## A search of crystals that contain scandium for a specified effective hole mass

Which of 10 crystals that contain scandium has an effective hole mass of 1.56 mₑ, within 0.08 mₑ? We calculated the effective hole mass with LDA in SIESTA, one candidate at a time.

The band gap of each candidate, known from earlier calculations, is listed in the following table.

<table>
<tr><th>candidate</th><th>structure</th><th>band gap (eV)</th></tr>
<tr><td>Sc2Ge2Te5</td><td>P-3m1</td><td>0.5</td></tr>
<tr><td>ScNbO4</td><td>Cmmm</td><td>2.0</td></tr>
<tr><td>ScNbSiGeO8</td><td>I-4m2</td><td>3.1</td></tr>
<tr><td>ScCuSe2</td><td>I-42d</td><td>1.1</td></tr>
<tr><td>YSc2GaN4</td><td>P1</td><td>0.5</td></tr>
<tr><td>ScPbSe2I</td><td>I-4m2</td><td>0.8</td></tr>
<tr><td>YScAl2N4</td><td>Pmm2</td><td>0.6</td></tr>
<tr><td>Sc4GaN5</td><td>R3m</td><td>2.4</td></tr>
<tr><td>YSc2InN4</td><td>P1</td><td>0.6</td></tr>
<tr><td>Sc2Cd3O6</td><td>R3m</td><td>1.0</td></tr>
</table>

For crystals that contain scandium, earlier results indicate that the effective hole mass is mostly larger where the band gap is larger. The search made use of this relation.

The calculation for Sc4GaN5, taken first, gives 2.16 mₑ.

With the value above the target, the search moved to ScNbO4, a crystal with a smaller band gap (2.0 eV), which gives 1.95 mₑ.

A straight line through the two most recent results meets the target at a band gap near 1.3 eV. The nearest remaining candidate, ScCuSe2 with 1.1 eV, gives 1.29 mₑ.

The search concluded without a match. On the basis of the results obtained and the rule that guided the selection, the desired crystal should have a band gap between 1.1 eV and 2.0 eV, but none of the untried candidates falls within this interval. The closest result was that of ScCuSe2, at 1.29 mₑ.